From a set of 10 crystals of space group P-43m, a crystal with a transverse speed of sound of 3.751 km/s (tolerance 0.070 km/s) is sought. The calculations are carried out with PBEsol+D3 in SIESTA 5.4.2, for one candidate at a time. The table below gives the known mean atomic mass for every candidate.

\begin{tabular}{lr}
\hline
candidate & mean atomic mass (u) \\
\hline
Ga3InAs4 & 78.0 \\
Ca4H3F5 & 21.5 \\
Cd4TeSe3 & 101.8 \\
Ga3AlAs4 & 67.0 \\
Ga3BAs4 & 65.0 \\
Zn4TeSe3 & 78.3 \\
Ca4H7F & 15.5 \\
Zn4S3O & 46.7 \\
Mg4TeSe3 & 57.7 \\
Zn4SO3 & 42.7 \\
\hline
\end{tabular}

Among crystals of space group P-43m, earlier results indicate that a higher mean atomic mass mostly goes with a lower transverse speed of sound. The choice of candidates follows this trend. The first candidate is Ca4H7F, whose transverse speed of sound comes out as 4.110 km/s. With the value too high, Ca4H3F5 is chosen next for its higher mean atomic mass of 21.5 u. The calculation returns 3.731 km/s. With this result inside the tolerance, the crystal sought has been found after two runs.